At which strain along [0001] under uniaxial stress does the uniaxial stress of Ti4MoN5 (R-3m) equal -7.11 GPa, within 0.70 GPa? The question is answered by PET-OMAD-S calculations in UPET 0.3.1. Results may be obtained at -3, -1.5, +1.5 and +3 %, but not at intermediate or other settings.

At -1.5 %, the first run yields -3.53 GPa.

At this stage the result was too high. It is known that more stretching needs more tensile stress. Accordingly, the search moved to -3 %, where the calculated value was -7.07 GPa.

This result lies within the tolerance, and the search ended.